A search over biaxial strain in the (11-20) plane for a target volume per atom of MgO (wurtzite)

At which biaxial strain in the (11-20) plane does MgO (wurtzite) have a volume per atom of 11.82 Å³, within 0.02 Å³? We answer this question with PBEsol calculations in VASP. Only the settings 0, +1, +2 and +3 % are open to us for calculations.

At +1 %, our first run yields 11.95 Å³.
The current value is too high, and stretching a crystal usually gives it more volume. The next setting is therefore 0 %. It returns 11.83 Å³.
This result, 11.83 Å³ at 0 %, lies close enough to 11.82 Å³, and we stop after two runs.